We look for the biaxial strain in the (001) plane that brings the in-plane stress of BiSb3Te4Se2 (Cm) to -0.435 GPa (tolerance 0.090 GPa), calculating with PBEsol in VASP. Keep in mind that runs are restricted to -1.6, -0.8, +0.8 and +1.6 %.

We start at -1.6 % and get -0.974 GPa. We are too low at the moment. Since more stretching needs more tensile stress, +0.8 % is the sensible next step. It comes out at 0.424 GPa. Going by a straight line through the last two results, the target should be near -0.67 %. At -0.8 %, the nearest setting, we get -0.471 GPa. This meets the target, and we stop.

Below is a summary of the runs, in the sequence they were carried out.

| strain (%) | in-plane stress (GPa) |
|---|---|
| -1.6 | -0.974 |
| 0.8 | 0.424 |
| -0.8 | -0.471 |